I wanted to find which of 16 crystals that contain oxygen has a volume per atom of 15.1 Å³, within 0.2 Å³, calculating the volume per atom for one candidate at a time with SevenNet-l3i5 in SevenNet.

I list the candidates with their mean atomic mass, which was available before the search.

```
candidate           mean atomic mass (u)
LaScZnO4 (I4mm)                     44.7
La2YAlO6 (P4/mmm)                   49.0
Zn2HgO3 (Cm)                        63.2
TiPbSeO2 (P4mm)                     73.2
Ca2In2O5 (C2/c)                     43.3
RuBiO3 (R3c)                        71.6
HfVO4 (I4_1md)                      48.9
Hf5SN5O (Cm)                        84.2
Mg6SeSO4 (P-3m1)                    26.7
Li3Ta2NbO9 (P-3m1)                  41.3
CsLiTa2O6 (P4/mmm)                  59.8
LaCrO3 (Pnma)                       47.8
AlGa3O6 (R32)                       33.2
Zr3SiO8 (Amm2)                      35.8
LiCoO2 (R-3m)                       24.5
LaTa2AgO7 (P4/mmm)                  65.5
```

Earlier results for crystals that contain oxygen show that those with a higher mean atomic mass mostly have a larger volume per atom. I use this to guide the choice.

1. I started with LiCoO2 and obtained 7.6 Å³.
2. To bring the value up, I picked TiPbSeO2, with a higher mean atomic mass (73.2 u), and got 18.3 Å³.
3. Linear estimate: mean atomic mass of about 58.6 u. Nearest remaining candidate: CsLiTa2O6, 59.8 u. Result: 13.3 Å³.
4. The two latest results, joined by a straight line, point to a mean atomic mass of roughly 64.6 u. I chose LaTa2AgO7, whose mean atomic mass of 65.5 u is closest, and got 15.2 Å³.

This is the crystal the search was meant to find, and no further candidates need checking.